Using CP2K with PBE, we change the strain along [110] under uniaxial stress for LaMgHg2 (Heusler) until its density lies within 0.01 g/cm³ of 9.00 g/cm³. The available settings are -1, 0, +1 and +2 %, and no others.

The first run, at 0 %, gives 8.97 g/cm³. The value so far is too low. Since stretching a crystal usually lowers its density, the next setting is −1 %, which gives 9.00 g/cm³. The result is close enough to 9.00 g/cm³, and the search ends here.